Finding the thickness of a film with (0001) faces that gives Sc (hcp) a chosen mean nearest-neighbour distance

Problem: find the thickness of a film with (0001) faces for which the calculated mean nearest-neighbour distance of Sc (hcp) lies within 0.01 Å of 3.17 Å. Method: PET-OMat-S, in UPET 0.3.1. Only the following settings are available for runs: 5.1, 10.2, 15.3 and 20.3 Å.

Starting at 10.2 Å, we find 3.12 Å. The first value lies below the target. To learn which way to move, we add a run at 15.3 Å, giving 3.15 Å. Not far enough yet. The next setting along the same direction is 20.3 Å, and it gives 3.17 Å. We have reached the target of 3.17 Å within the tolerance, which ends the search.

For reference, all runs are collected in the following table in the order they were made.

| thickness (Å) | mean nearest-neighbour distance (Å) |
|---|---|
| 10.2 | 3.12 |
| 15.3 | 3.15 |
| 20.3 | 3.17 |